Finding a crystal with a chosen band gap among crystals that contain nitrogen

Question: which of 8 crystals that contain nitrogen reaches a band gap of 1.300 eV, within 0.060 eV? I answer it one calculation at a time, with WC in FLEUR. All structures had been relaxed with PBEsol first.

Known mean atomic mass for all candidates:

| candidate | mean atomic mass (u) |
|---|---|
| Hf2Nb2SiN5 (Immm) | 64.1 |
| Zr2HfTi2N5 (Immm) | 52.7 |
| Sc2GaN3 (I4/mmm) | 33.6 |
| YSc3InN5 (R3m) | 40.9 |
| Fe4N (Pm-3m) | 47.5 |
| ScAl2InN4 (P2/m) | 33.7 |
| Sc2GaInN4 (P2/m) | 41.3 |
| ScGaN2 (Fd-3m) | 35.7 |

I rely on a trend seen in earlier results for crystals that contain nitrogen: a higher mean atomic mass usually means a smaller band gap.

Starting with Hf2Nb2SiN5: 0.000 eV. That is below the target. Next is Fe4N, with a lower mean atomic mass of 47.5 u. Result: 0.000 eV. Too low a result was obtained, and the next candidate, ScAl2InN4, was picked for its lower mean atomic mass of 33.7 u. Its result is 1.828 eV. Linear estimate: the target lies near a mean atomic mass of 37.7 u. The closest remaining candidate is ScGaN2 (35.7 u), which gives 1.320 eV. So this is the one, and I stop here.